Exercise: at which biaxial strain in the (110) plane does the minimum direct gap of Cu2HgGeS4 (I-42m) reach 1.56 eV, within 0.01 eV? We answer this with calculations using HISS in the unnamed plane-wave code. Structure relaxation was done earlier, with HSE06. A calculation is possible at -3, -2, -1 and 0 %, but at no other setting.

At 0 %, the first calculation gives 1.65 eV. Since the first run sits at the end of the range and gives a value that is too high, only one direction is open. We try −2 %. This gives 1.61 eV. This is closer, but the target is not yet reached. We go further, to −3 %. There we get 1.56 eV. This meets the target of 1.56 eV within the tolerance. The search took three runs.